Finding the pressure that gives GaBN2 (P-62m) a desired lattice parameter a

Suppose we need the lattice parameter a of GaBN2 (P-62m) to be 4.887 Å, within 0.001 Å. Calculations with LDA in VASP tell us which pressure achieves this. Calculations are available only at the following settings: 0, 0.5, 1 and 2 GPa.

We begin at 1 GPa and obtain 4.891 Å. The value so far is too high. Since pressure usually shortens the lattice parameters, the next setting to try is 2 GPa, which gives 4.887 Å. This is close enough to 4.887 Å to end the search, which took two runs in total.